Using PBEsol in GPAW, we calculated the effective electron mass of one candidate at a time, looking among 12 crystals that contain aluminium for a value of 0.198 mₑ within 0.020 mₑ.

The minimum direct gap of each candidate was already known from earlier calculations and is listed below.

<table>
<tr><th>candidate</th><th>structure</th><th>minimum direct gap (eV)</th></tr>
<tr><td>ScAlN2</td><td>C2/m</td><td>1.6</td></tr>
<tr><td>AlGa3In2P6</td><td>Cm</td><td>1.2</td></tr>
<tr><td>ScAl2BiO6</td><td>R3</td><td>3.0</td></tr>
<tr><td>Sc2AlInO6</td><td>R3</td><td>3.6</td></tr>
<tr><td>AlIn2As2P</td><td>P3m1</td><td>0.5</td></tr>
<tr><td>Al2In3SbP4</td><td>Cm</td><td>0.4</td></tr>
<tr><td>AlB2PN2</td><td>P3m1</td><td>1.2</td></tr>
<tr><td>CaAl2Se4</td><td>I-4</td><td>2.9</td></tr>
<tr><td>Al2PN</td><td>P-4m2</td><td>1.7</td></tr>
<tr><td>Al3Ga3Sb4As2</td><td>Cm</td><td>0.4</td></tr>
<tr><td>LaYAl2O6</td><td>Fm-3m</td><td>3.1</td></tr>
<tr><td>AlCuO2</td><td>R-3m</td><td>2.5</td></tr>
</table>

The choice was guided by earlier results for crystals that contain aluminium: among them, a larger minimum direct gap mostly came with a larger effective electron mass.

1. We began with ScAl2BiO6 and obtained 0.609 mₑ.
2. The last value exceeded the target, so AlIn2As2P, with its smaller minimum direct gap of 0.5 eV, was calculated next, giving 0.043 mₑ.
3. The value lay below the target, so the search moved to a larger minimum direct gap. For AlGa3In2P6, with 1.2 eV, the calculation gave 0.206 mₑ.

With the value inside the tolerance around the target of 0.198 mₑ, this crystal was the answer, found after three runs.